Calculations with PBEsol in SIESTA 5.4.2 are used to find out which share of La replaced by Y brings the band gap of LaAlO3 (cubic perovskite) to 2.764 eV, to within 0.030 eV. For the relaxation of the crystal structures, PBE was used, a different method from the one behind these values. Only a fixed set of settings is available for the runs, namely 0, 25, 50, 75 and 100 %.

The value at 0 %, the first setting tried, is 3.357 eV. Since the first result was too high and it came from the setting at the very end of the range, the search had to move in the only direction left. This led to 50 %, which gave 3.027 eV. Following a straight line through the last two points, the target should be reached at about 90 %. At 100 %, the closest setting available, the result is 2.767 eV. With this value inside the tolerance, the search is finished.